Here the task is to find, among 9 germanium vacancies in crystals that contain carbon, a crystal whose defect formation energy is 1.6 eV, with a tolerance of 0.2 eV. Each candidate is calculated separately with PBE, running VASP. Here is the maximum shift of a host atom of each candidate, as found in earlier calculations.

| candidate | crystal structure | defect | max. shift of a host atom (Å) |
|---|---|---|---|
| GeSiC2 | R3m | Ge vacancy, cell of 27 atoms | 0.195 |
| Si2Ge3C | P3m1 | Ge vacancy (next to 3 Ge and 1 Si), cell of 23 atoms | 0.372 |
| Si2GeSnC2 | P3m1 | Ge vacancy, cell of 23 atoms | 0.483 |
| Si4GeC3 | Amm2 | Ge vacancy, cell of 31 atoms | 0.454 |
| Si2GeC | Pmm2 | Ge vacancy, cell of 31 atoms | 0.500 |
| Si2GeC3 | P3m1 | Ge vacancy, cell of 23 atoms | 0.182 |
| CaAl2GeC | P3m1 | Ge vacancy, cell of 29 atoms | 0.373 |
| SnGeSiC | P3m1 | Ge vacancy, cell of 35 atoms | 0.369 |
| Si4Ge2SnC3 | P3m1 | Ge vacancy (4-fold site), cell of 29 atoms | 0.478 |

For germanium vacancies in crystals that contain carbon, I know from earlier results that the defect formation energy mostly falls as the maximum shift of a host atom rises. Where I need a lower defect formation energy, I pick a candidate whose maximum shift of a host atom is larger. My first choice is the Ge vacancy in Si4GeC3, with a result of −0.8 eV. The value falls short, so I look for a smaller maximum shift of a host atom and pick the Ge vacancy in SnGeSiC, at 0.369 Å. Its result is 1.8 eV. This is close enough to the target of 1.6 eV, so I stop here with this crystal after two runs.